The target is a surface energy of 0.474 J/m², within 0.090 J/m². There are 8 films with (11-20) faces to choose from. Candidates are calculated one by one, using PBEsol in VASP.

Each candidate's mean nearest-neighbour distance comes from an earlier calculation. The table gathers these values.

| candidate | crystal structure | film | mean nearest-neighbour distance (Å) |
|---|---|---|---|
| Cu2AsBr(11-20) | P3m1 | 8.9 Å | 2.317 |
| BN(11-20) | wurtzite | 5.1 Å | 1.463 |
| Ti2Pt2SiGe(11-20) | R3m | 6.2 Å | 2.468 |
| Sn3Te2Se(11-20) | P-3m1 | 8.7 Å | 2.867 |
| GaIn4Sb2P3(11-20) | R3m | 6.4 Å | 2.550 |
| HfNbCN(11-20) | P3m1 | 6.2 Å | 2.093 |
| Al4PN3(11-20) | P3m1 | 4.9 Å | 1.897 |
| Mg3HgSe2S2(11-20) | P3m1 | 10.4 Å | 2.467 |

Among films with (11-20) faces, a larger mean nearest-neighbour distance mostly goes with a lower surface energy. Earlier results show this. We use it to pick the next candidate.

The first candidate is Ti2Pt2SiGe(11-20). Its surface energy comes out at 2.224 J/m². That is too high. So the next crystal should have a larger mean nearest-neighbour distance. The choice is Sn3Te2Se(11-20), with a mean nearest-neighbour distance of 2.867 Å. It gives 0.332 J/m². The value falls short. So the search moves to a smaller mean nearest-neighbour distance. Next is GaIn4Sb2P3(11-20), with 2.550 Å. It yields 0.497 J/m². The value lies within the tolerance. The crystal we wanted has been found.